# Density of Al2CoNi (P4/mmm) as a function of pressure

Calculations with LDA in the unnamed code are used to find a suitable pressure for Al2CoNi (P4/mmm). The target is a density of 6.630 g/cm³. The tolerance is 0.020 g/cm³. Only the settings 0, 4, 8, 12 and 16 GPa are available for runs.

At 0 GPa, the first run gives 6.391 g/cm³.
The value so far is too low. Since pressure raises the density, the next setting is taken from the side this points to. That setting is 4 GPa. It gives 6.518 g/cm³.
The linear estimate through the two latest points is 7.5 GPa. Rounded to an available setting, this is 8 GPa. The calculation there gives 6.635 g/cm³.
The target of 6.630 g/cm³ is reached within the tolerance. The search stops after three runs.